### Tuning the formation energy of GaInP2 (Cm) by share of In replaced by Al

The question is at which share of In replaced by Al the formation energy of GaInP2 (Cm) reaches −0.360 eV/atom, within 0.006 eV/atom. It is answered by calculations with r2SCAN in VASP. At settings other than 0, 33.3, 66.7 and 100 %, no runs could be done.

A first run is made at 33.3 %. It gives −0.318 eV/atom. The value lies above the target. To establish the direction of change, a further run is made at 100 %, which yields −0.398 eV/atom.

A straight line fitted through the two latest points meets the target near 68 %. The closest setting available, 66.7 %, yields −0.359 eV/atom. Since this value satisfies the tolerance, the search terminates after three runs.